This report tracks a search for the share of Sn replaced by Pb that brings the density of Si4Ge3Sn4C5 (Pm) to 5.35 g/cm³ within 0.08 g/cm³, using PBEsol in the unnamed plane-wave code. At present, runs can be done only at 0, 25, 50, 75 and 100 %.

At 75 %, the first run gives 6.59 g/cm³.

The value is too high. With one run the direction is unknown, so we try 50 %, which gives 6.17 g/cm³.

A straight line through the last two runs reaches the target at about 1 %. The nearest available setting, 0 %, gives 5.34 g/cm³.

This is within tolerance of the target, so the search ends.